Calculations with PBEsol in GPAW were used to determine at which share of Al replaced by In the mean nearest-neighbour distance of Al (fcc) came to 2.968 Å, within 0.020 Å. Runs were possible at 0, 25, 50, 75 and 100 % and at no intermediate or further settings.

The first value obtained, at 50 %, was 3.020 Å. Too high a value had been obtained, and with only one run the direction was unclear. At 0 %, the second run gave 2.845 Å. A straight line through the last two runs reached the target at about 35 %. The nearest available setting was 25 %, which gave 2.970 Å. This met the target within the tolerance, which concluded the search.